This entry searches for the pressure at which the minimum direct gap of Al3Ga2P5 (I-4m2) is 1.59 eV, allowing 0.01 eV. PBE calculations in Quantum ESPRESSO supply the values. For reference, the settings that can be run are 0, 1.5, 3, 4.5 and 6 GPa. Values in between cannot be computed directly.

I start at 0 GPa, which gives 1.62 eV. The starting point was the extreme setting, and the value it produced was too high. Because no setting lies further out, the remaining candidates are all on one side. Running 3 GPa gives 1.56 eV.

The straight line through the two latest points crosses the target at roughly 1.5 GPa. At 1.5 GPa, the nearest setting, the value is 1.59 eV. The result is within the tolerance, so no further runs are needed. The search took three runs in total.